Here we search for the strain along [111] under uniaxial stress that brings the lattice thermal conductivity at 300 K of BeS (zinc blende) to 179.7 W/(m K), to within 2.0 W/(m K). Each trial is a calculation with PBEsol in GPAW. Only 0, +0.8, +1.6 and +2.4 % are available as settings for the runs, and any answer must be chosen from among them.

Our first calculation, at 0 %, yields 183.4 W/(m K).

Since the first run sat at the edge of the available settings and its value was too high, all remaining candidates lie on one side. Of these, +1.6 % comes next, and it gives 166.7 W/(m K).

Since the results at 0 % and +1.6 % fall on either side of the target, we try +0.8 %, a setting between the two, and get 178.3 W/(m K).

That result is close enough to the target, 179.7 W/(m K), and the search ends after three runs.

Interpolating between the calculated points, we estimate that the value would be exactly 179.7 W/(m K) at roughly +0.580 %.